## Determination of the biaxial strain in the (001) plane at which SrSe (rock salt) reaches a target mean nearest-neighbour distance

Objective: find the biaxial strain in the (001) plane at which the mean nearest-neighbour distance of SrSe (rock salt) reaches 3.0730 Å within 0.0010 Å. Each run is a PBEsol calculation in Quantum ESPRESSO 7.5. Runs are available only at the following settings: 0, +1, +2 and +3 %.

Run 1, at +2 %: 3.0807 Å. The value is too high, and the direction of change is not yet known. A second run at +3 % gives 3.0725 Å. This meets the target within the tolerance, which concludes the search. Interpolation between the runs gives exactly 3.0730 Å at about +2.94 %.